Target: a maximum zone-centre phonon frequency without LO shift of 888.94 cm⁻¹, within 50.00 cm⁻¹. Candidates: 16 crystals that contain fluorine. Method: PBE+D3(BJ) in the unnamed code, one candidate per run. For guidance, the mean atomic mass of each candidate is given here.

| candidate | structure | mean atomic mass (u) |
|---|---|---|
| CaBiS2F | P4/nmm | 66.44 |
| BaSnF4 | P4/nmm | 55.34 |
| SrBiS2F | P4/nmm | 75.94 |
| KF | rock salt | 29.05 |
| AsH4F | Cmc2_1 | 16.33 |
| NbPF | P-6m2 | 47.63 |
| CrF2 | P2_1/c | 30.00 |
| CaHgH3F | Amm2 | 43.78 |
| Au2IF | Amm2 | 134.96 |
| LiAsF4 | C2/m | 26.31 |
| PF5 | I4/m | 20.99 |
| ZrHfF8 | P2 | 42.17 |
| ScAuF4 | Cmmm | 52.99 |
| ZrHfF8 | C222 | 42.17 |
| BiSbN2F2 | C2/c | 66.12 |
| BaBiS2F | P4/nmm | 85.89 |

The choice draws on earlier results for crystals that contain fluorine: there, a higher mean atomic mass usually comes with a lower maximum zone-centre phonon frequency without LO shift.

The first candidate is LiAsF4, with a maximum zone-centre phonon frequency without LO shift of 451.69 cm⁻¹.

A lower mean atomic mass should raise the result, so AsH4F (16.33 u) follows and gives 3289.25 cm⁻¹.

A linear estimate gives a mean atomic mass of about 24.77 u for the target. Among those left, PF5 with 20.99 u is closest, and its value is 923.62 cm⁻¹.

This crystal is the one sought, and the search ends.